Locating a specified ionisation energy among films with (010) faces

Which of 11 films with (010) faces has an ionisation energy of 6.865 eV within 0.100 eV? Candidates are calculated one at a time with HSE06 in VASP. Structures: relaxed in advance with PBEsol, not with the method used for these values.

Band gap for each candidate, from earlier calculations:

<table>
<tr><th>candidate</th><th>crystal structure</th><th>film</th><th>band gap (eV)</th></tr>
<tr><td>ZnHg2Te2S(010)</td><td>Imm2</td><td>8.8 Å</td><td>1.28</td></tr>
<tr><td>Ge3SnTe4(010)</td><td>Cm</td><td>6.3 Å</td><td>0.65</td></tr>
<tr><td>TaVO5(010)</td><td>P2_1/m</td><td>9.3 Å</td><td>2.55</td></tr>
<tr><td>Cd2SnO4(010)</td><td>–</td><td>10 Å, Cd at the surface</td><td>2.08</td></tr>
<tr><td>ScInN2(010)</td><td>Pmmn</td><td>9.1 Å</td><td>2.40</td></tr>
<tr><td>La2ScInO6(010)</td><td>P2_1/c</td><td>8.5 Å</td><td>4.06</td></tr>
<tr><td>V2O5(010)</td><td>–</td><td>12 Å, O at the surface</td><td>2.60</td></tr>
<tr><td>PdSeS(010)</td><td>P2_1/c</td><td>5.7 Å</td><td>1.32</td></tr>
<tr><td>ZnCd3Se3S(010)</td><td>Cm</td><td>10.4 Å</td><td>2.55</td></tr>
<tr><td>Mg2SeS(010)</td><td>Pmmn</td><td>21.3 Å</td><td>2.82</td></tr>
<tr><td>Al4AsP3(010)</td><td>Cm</td><td>7.8 Å</td><td>2.02</td></tr>
</table>

Among films with (010) faces, band gap and ionisation energy mostly rise together in earlier results: a larger band gap goes with a higher ionisation energy. The search uses this.

TaVO5(010) is calculated first. Its ionisation energy is 7.378 eV. To bring the value down, a crystal with a smaller band gap is taken: Cd2SnO4(010), at 2.08 eV. Its result is 6.910 eV. This crystal is the one sought. The search is complete.